Among 14 crystals that contain silicon, the one with a formation energy of -2.56 eV/atom, within 0.10 eV/atom, was sought. The formation energy was calculated for one candidate at a time at the PBE+U level with VASP 6.6.1. The candidates are listed below together with their known mean atomic mass.

| candidate | structure | mean atomic mass (u) |
|---|---|---|
| GdPt2Si2 | P4/nmm | 120.7 |
| NaMn2Si3O9 | P-1 | 24.1 |
| Rb2Co2Si2O7 | P-31m | 35.2 |
| Nd3GdFe3Si8 | Pmm2 | 65.5 |
| Eu2AgSi3 | Fddd | 82.7 |
| GdFe4Si2 | P4_2/mnm | 62.4 |
| Li2CrSiO5 | Pmn2_1 | 19.3 |
| SrMnSi3O9 | P-6c2 | 26.5 |
| LiVSiO4 | Cmcm | 21.4 |
| Eu2LuRh2Si3 | Cmcm | 96.1 |
| Li2SmEuSi3 | Cmcm | 57.2 |
| Rb4NiSi2O7 | P-1 | 40.6 |
| MnSiPbO4 | Pnma | 50.6 |
| LaCrSi2O7 | Cmme | 32.6 |

For crystals that contain silicon, earlier results indicate that the formation energy is mostly higher when the mean atomic mass is higher. This relation was applied in selecting the candidates.

1. The first candidate was GdFe4Si2, for which a formation energy of -0.42 eV/atom was obtained.
2. The result lay above the target. Accordingly, a candidate with a lower mean atomic mass was selected, namely Li2CrSiO5 (19.3 u), which gave -2.57 eV/atom.

Agreement within the tolerance was thereby obtained, and the search among the crystals was ended after two runs.